Using PBEsol in Quantum ESPRESSO 7.5, we vary the biaxial strain in the (0001) plane for GaInO3 (R-3) until its volume per atom comes to 11.23 Å³, within 0.02 Å³. Runs are possible only at the following settings: -1.6, -0.8, 0, +0.8 and +1.6 %.

Starting at 0 %, we get 11.12 Å³.

The value so far is too low. Since stretching a crystal usually gives it more volume, the next run uses +1.6 %, which gives 11.33 Å³.

A straight line through the last two runs reaches the target at about +0.84 %. The nearest available setting is +0.8 %, which gives 11.22 Å³.

This result is close enough to 11.23 Å³, so we stop here.